# A search over crystals of space group R-3m for a target effective electron mass

The goal is an effective electron mass of 0.580 mₑ, within 0.010 mₑ. The candidates are 8 crystals of space group R-3m. We compute them one by one using r2SCAN+rVV10 in VASP 6.6.1. The geometries were fixed in advance. They had been relaxed with PBEsol. From earlier calculations, we already know the band gap of each candidate. Here they are.

```
candidate,band gap (eV)
CaPbF4,4.92
MgZnSe2,0.85
YGaN2,1.98
ScAlN2,1.18
SiGe5N8,2.65
YAlN2,1.10
Ba3Mn2O8,1.60
KAsS2,1.29
```

Here is a rule of thumb for crystals of space group R-3m. When the band gap is larger, the effective electron mass is mostly larger, too. Earlier results support this, and we use it to choose.

We calculate SiGe5N8 first and get 0.383 mₑ. The value is below the target. Next comes a crystal with a larger band gap: CaPbF4, at 4.92 eV. Its result is 0.576 mₑ. That is close enough to the target. This crystal is the one, and it took two runs to find.